Memo: share of Sn replaced by Hf needed to reach a target formation energy for Sn4TeSe2S5 (Cm)

To find the share of Sn replaced by Hf that brings the formation energy of Sn4TeSe2S5 (Cm) to -1.31 eV/atom (within 0.06 eV/atom), a series of PET-MAD-S 1.6 calculations was run in UPET 0.3.1. Only the following settings can be checked: 0, 25, 50, 75 and 100 %.

A first calculation at 100 % returns -1.65 eV/atom.

Too low at the extreme setting means every candidate left lies on one side of it. The next run uses 50 % and returns -1.00 eV/atom.

On a linear estimate the target lies at about 74 %. Running at the nearest available setting, 75 %, yields -1.32 eV/atom.

The result meets the target (-1.31 eV/atom) within tolerance. Search complete.